Here is a search problem. For MgSiO3 (R-3), at which biaxial strain in the (0001) plane does the in-plane stress come to 7.1 GPa within 2.0 GPa? The runs use r2SCAN in GPAW. For this exercise, a calculation can be done at -3, -1.5, +1.5 and +3 %, but not in between or beyond these values.

Run one is at -1.5 % and yields -9.1 GPa. With the result too low, we use a piece of physics: more stretching needs more tensile stress. That puts the next setting at +3 %, and the calculation gives 15.7 GPa. A linear estimate from the last two runs puts the target at roughly +1.4 %. The nearest setting we can use is +1.5 %, which gives 8.2 GPa. That meets the target: at +1.5 %, the value is 8.2 GPa, which is close enough to 7.1 GPa. The search took three runs.